I searched 11 crystals that contain molybdenum for a formation energy of −0.4125 eV/atom within 0.0400 eV/atom. The formation energy of each candidate was computed individually with LDA in VASP.

Earlier calculations give the mean nearest-neighbour distance for every candidate, as shown below.

\begin{tabular}{lrr}
\hline
candidate & structure & mean nearest-neighbour distance (Å) \\
\hline
Mo6SiGe & Pm-3 & 2.492 \\
TaMo5 & P2/m & 2.689 \\
Ta4NbMoC6 & Cm & 2.187 \\
ZrCr2MoN4 & P3m1 & 2.070 \\
HfW2MoN2 & P4mm & 2.143 \\
TaNbNiMo3 & Cmm2 & 2.586 \\
TiAlMo2 & Heusler & 2.677 \\
W2MoGe6 & C222 & 2.624 \\
ZrMo4N5 & Immm & 2.115 \\
NbWMo & Fmm2 & 2.701 \\
MoP & WC type & 2.430 \\
\hline
\end{tabular}

Earlier results show a tendency among crystals that contain molybdenum: a larger mean nearest-neighbour distance mostly goes with a higher formation energy. This served as a guide for the choice.

1. A first calculation for ZrMo4N5 gave −0.8631 eV/atom.
2. The value was too low. MoP has a larger mean nearest-neighbour distance (2.430 Å) and gave −0.7723 eV/atom.
3. As the result was below the target, the next candidate needed a larger mean nearest-neighbour distance. TiAlMo2, with 2.677 Å, gave −0.0056 eV/atom.
4. From the last two results, a linear estimate pointed to a mean nearest-neighbour distance of about 2.546 Å. Among the remaining candidates, TaNbNiMo3 was closest, with 2.586 Å, and its result was −0.0185 eV/atom.
5. This is too high, so I turned to a crystal with a smaller mean nearest-neighbour distance: Mo6SiGe, whose mean nearest-neighbour distance is 2.492 Å. It gave −0.2903 eV/atom.

The results and the search rule place the wanted crystal at a mean nearest-neighbour distance between 2.430 Å and 2.492 Å. Because no untried candidate lies in that range, the search ends here after five runs. Of the crystals computed, Mo6SiGe came nearest, at −0.2903 eV/atom.